For Rb (bcc), the question is which pressure gives a volume per atom of 43.95 Å³, within 2.00 Å³. Calculations with PBEsol, run in the unnamed code, are used to answer it. Calculations are available only at the following settings: 0, 1.5, 3, 4.5 and 6 GPa.

The search starts at 0 GPa, and the value there is 86.18 Å³.

Because pressure lowers the volume per atom, a result that is too high tells us which side to search on. The next run uses 3 GPa and gives 54.99 Å³.

The last two results, joined by a straight line, reach the target at about 4.1 GPa. Taking the nearest available setting, 4.5 GPa, gives 49.18 Å³.

Drawing a straight line through the last two points gives about 5.9 GPa for the target. The nearest setting we can use is 6 GPa. It gives 44.97 Å³.

The value is within the tolerance, which completes the search after four runs.